Goal: find among 8 point defects in crystals that contain germanium one with a maximum gap near the Fermi level of 2.676 eV within 0.100 eV. Candidates are calculated one after another using PBEsol in the unnamed code. Earlier calculations give the distance to the site's neighbours for every candidate. These values are listed here.

| candidate | crystal structure | defect | mean distance to neighbours (Å) |
|---|---|---|---|
| GeSn2Se5S | – | Bi-doped, sheet, cell of 27 atoms | 2.830 |
| ZnGeAs2 | I-42d | B-doped, cell of 32 atoms | 2.124 |
| Zr3GeO8 | I-42m | Nb-doped, cell of 24 atoms | 2.172 |
| SiGeO4 | Cmmm | Al-doped, −1.5% biaxial strain in the (001) plane, cell of 48 atoms | 1.869 |
| GeSb2Te4 | – | Si-doped, sheet, cell of 28 atoms | 2.905 |
| GeSn3O8 | C2/m | In-doped, cell of 48 atoms | 2.130 |
| Si3GeO8 | Immm | Ga-doped, cell of 48 atoms | 1.917 |
| GeS2 | I-42d | Te-doped, cell of 48 atoms | 2.544 |

Guide for this search: among point defects in crystals that contain germanium, those with a larger distance to the site's neighbours mostly have a smaller maximum gap near the Fermi level. This comes from earlier results. Candidate 1 is Ga-doped Si3GeO8. The calculated maximum gap near the Fermi level is 3.974 eV. That is too high. Next comes a crystal with a larger distance to the site's neighbours: Nb-doped Zr3GeO8, at 2.172 Å. It gives 2.979 eV. Too high. So the next pick has a larger distance to the site's neighbours. Bi-doped GeSn2Se5S, with 2.830 Å, gives 0.596 eV. The value is too low, so the search moves to a smaller distance to the site's neighbours. Te-doped GeS2 has 2.544 Å, and its result is 1.774 eV. No crystal found. Expected distance to the site's neighbours: between 2.172 Å and 2.544 Å, going by the results and the rule used to guide the search. No candidate left to try lies in that interval. Best result was Nb-doped Zr3GeO8, with 2.979 eV.